We search for the shear strain between [0001] and [11-20] that brings the band gap of Li2TaBiO6 (R3) to 1.60 eV within 0.01 eV, using WC in Quantum ESPRESSO. Before these runs, r2SCAN relaxes each crystal structure. We can run calculations only at 0, +1.5, +3 and +4.5 %.

We start at 0 % and obtain 1.66 eV. The search opens at the extreme end of the range, and the result there is too high. That leaves settings on one side only. We run +1.5 % next and obtain 1.63 eV.

The linear estimate from the last two runs puts the target near +3.0 %. We run the closest setting, +3 %, and get 1.60 eV. This lies within the tolerance around the target of 1.60 eV, so the search stops after three runs.